## Tuning the strain along [001] under uniaxial stress to reach a chosen uniaxial stress for La3Al3N2O6 (Cm)

Using PBEsol in VASP 6.6.1, we searched for the strain along [001] under uniaxial stress at which the uniaxial stress of La3Al3N2O6 (Cm) equalled -1.970 GPa within 0.400 GPa. Runs could be carried out only at -2.4, -1.2, +1.2 and +2.4 %, so the search was restricted to these settings.

At -2.4 %, the first calculation gave -3.876 GPa. At this stage the value was too low. It is known that more stretching needs more tensile stress. The search therefore continued with +1.2 %, and the result was 1.942 GPa. A straight line through the last two runs reached the target at about -1.2 %. The nearest available setting was -1.2 %, which gave -1.949 GPa. This fell within the tolerance, so the search was complete after three runs.